**Control of minimum direct gap in K2S (antifluorite) by isotropic strain**

This section searches for the isotropic strain that gives K2S (antifluorite) a minimum direct gap of 2.69 eV, with a tolerance of 0.02 eV. All runs use PBEsol, as implemented in the unnamed plane-wave code. Calculations are available only at -3, -2.5, -1, -0.5, 0, +0.5, +1, +1.5, +2, +2.5 and +3 %.

At 0 %, the first run yields 2.58 eV. This lies below the target, and the direction is not yet known. The second run, at +1 %, gives 2.48 eV. Drawing a straight line through the last two results gives about -1.10 % for the target. We use -1 %, the nearest available setting, and obtain 2.68 eV. With this result inside the tolerance, the search is complete after three runs.